Searching crystals of space group R3 for a target shear modulus

Goal: a shear modulus of 60.9 GPa ± 3.0 GPa among 10 crystals of space group R3. Candidates are calculated one by one (SevenNet-0+D3(BJ), SevenNet).

The table lists the formation energy of every candidate, as known from earlier calculations.

\begin{tabular}{lr}
\hline
candidate & formation energy (eV/atom) \\
\hline
AlIn6Sb7 & -0.0425 \\
ScAlGa2O6 & -2.6463 \\
ScGa2BiO6 & -2.1695 \\
NaLiTa2O6 & -2.7471 \\
Mg2TiSiO6 & -2.9210 \\
Cd2SiGeO6 & -1.8128 \\
MgGeBr6 & -1.1443 \\
Mg2HfGeO6 & -2.7529 \\
LaGa2BiO6 & -2.2124 \\
MgZnSi2O6 & -2.5517 \\
\hline
\end{tabular}

For crystals of space group R3, earlier results link a higher formation energy mostly to a lower shear modulus. The next candidate is picked accordingly. Start with Mg2TiSiO6: 88.5 GPa. Too high. Next is ScGa2BiO6, whose formation energy is higher (−2.1695 eV/atom). Result: 62.1 GPa. This is the crystal sought. The search took two runs.